This search addresses the pressure at which Si2GeO6 (C222) attains a mean nearest-neighbour distance of 1.640 Å (tolerance 0.001 Å), using GPAW at the PBEsol level. No settings other than 0, 3, 6 and 9 GPa were available for the calculations.

At 3 GPa, a value of 1.632 Å is obtained. The value obtained so far was too low. Since pressure usually brings the atoms closer together, the search was moved to 0 GPa, where 1.640 Å was obtained. The result falls within the tolerance, and the search was terminated at this point.